# Finding the biaxial strain in the (0001) plane at which NiPSe3 (R-3) reaches a target effective electron mass

Target: an effective electron mass of 1.37 mₑ for NiPSe3 (R-3), within 0.01 mₑ. Setting to vary: biaxial strain in the (0001) plane. Each value is calculated with r2SCAN+rVV10 in VASP 6.6.1. The available settings are -1.5, -0.75, 0, +0.75 and +1.5 %. No other values can be run.

The search begins at 0 %, where the value is 1.29 mₑ. Too low. With one point the direction is unclear. A second run at +1.5 % gives 1.38 mₑ. The result lies within the tolerance, so the search is over.